The aim is to find the pressure for which MoP (WC type) has a volume per atom of 14.34 Å³, to within 0.02 Å³. Calculations with SevenNet-0, carried out in SevenNet, serve this purpose. Results can be obtained at 0, 2, 4 and 6 GPa, and at no other settings.

At 6 GPa, the first run produces a value of 14.22 Å³.
It is known that pressure lowers the volume per atom. As the value at this stage is too low, the search proceeds to 2 GPa, which gives 14.47 Å³.
A linear estimate based on the last two results places the target near 4.1 GPa. The run is therefore made at 4 GPa, the closest available setting, and yields 14.34 Å³.
The result is therefore close enough to the target of 14.34 Å³, and the search ends after three runs.